# Selecting among crystals of space group C2/m by shear modulus

Among 14 crystals of space group C2/m, one is sought whose shear modulus is 26 GPa, within 3 GPa. Each candidate is calculated in turn, using MACE-MPA-0+D3(BJ) in MACE.

For each candidate, the volume per atom is already known from earlier calculations. The following table gives these values.

```
candidate    volume per atom (Å³)
ZrHf4Se10                   24.02
ScIn3Cu4O8                  13.72
Mg5Zn2O7                     9.51
LiBiBr4                     29.86
Y6TaNbO14                   13.34
LiBiCl4                     25.51
Bi2Sb2Te3S3                 29.51
LaAlCu2O4                   13.60
LiBiI4                      36.59
As2Te3                      28.23
MgZnH4O4                     8.08
ZrZnO3                      13.63
CaMg2Hg3O6                  14.66
AlIn2Cu3O6                  12.65
```

Among crystals of space group C2/m, the volume per atom and the shear modulus mostly move in opposite directions. So a larger volume per atom points to a lower shear modulus. This guides the next choice.

The first candidate is Y6TaNbO14. Its shear modulus comes out as 89 GPa. The value is too high. So the search moves to a larger volume per atom. The next candidate is LiBiBr4 (29.86 Å³), which gives 7 GPa. A straight line through the last two results puts the target at a volume per atom of about 26.03 Å³. Of the candidates left, LiBiCl4 comes nearest, at 25.51 Å³. It gives 8 GPa. Since this is too low, ZrHf4Se10 is chosen next. Its volume per atom, 24.02 Å³, is smaller. It gives 25 GPa. The value is close enough to 26 GPa. This crystal is therefore the answer.